Finding the biaxial strain in the (10-10) plane that gives ZnTe (wurtzite) a chosen mean nearest-neighbour distance

In this part I wanted to find out at which biaxial strain in the (10-10) plane the mean nearest-neighbour distance of ZnTe (wurtzite) reaches 2.6015 Å, within 0.0010 Å. To answer this I ran calculations with bond-order in LAMMPS. The settings available to me were -2.4, -1.6, -0.8 and 0 %, and no others.

I began with a run at 0 %, which gave 2.6109 Å. Because stretching a crystal usually moves its atoms apart, and my value was too high, I tried −0.8 % next and obtained 2.6010 Å. The result is within the tolerance, which ended the search after two runs. From an interpolation between the runs, 2.6015 Å itself would be reached at about −0.760 %.